# Search over strain along [001] under uniaxial stress for a target volume per atom of ZrTi6PtSi8 (Pm)

The target was a volume per atom of 15.299 Å³, within 0.008 Å³, for ZrTi6PtSi8 (Pm), to be reached by choosing the strain along [001] under uniaxial stress. The calculations were done with r2SCAN in VASP 6.6.1. The calculations could be set up only at the following settings: 0, +0.75, +1.5 and +2.25 %.

The first run, at 0 %, gave 15.152 Å³.
The value so far was too low. Since stretching a crystal usually gives it more volume, the next run used +0.75 %, which gave 15.201 Å³.
A linear estimate from the last two runs put the target at about +2.25 %, so the next run was at +2.25 %, the closest setting available. It gave 15.302 Å³.
Since this lay within the tolerance, the search was complete.

All runs described above are listed below in the order in which they were carried out.

```
strain (%)  volume per atom (Å³)
0                         15.152
0.75                      15.201
2.25                      15.302
```